Si4SnC5 (P3m1): the strain along [0001] under uniaxial stress required for a given band gap

Calculations with GFN1-xTB in tblite 0.8.0 were used to find the strain along [0001] under uniaxial stress at which Si4SnC5 (P3m1) has a band gap of 1.90 eV, within 0.01 eV. No runs can be made at settings other than -2, -1, 0, +1 and +2 %.

At 0 %, the first run gave 1.81 eV.

Too low a value was obtained, and one run does not show which way to go. A second run at -2 % gave 1.90 eV.

With this result the target of 1.90 eV is reached within the tolerance, and the search was ended after two runs.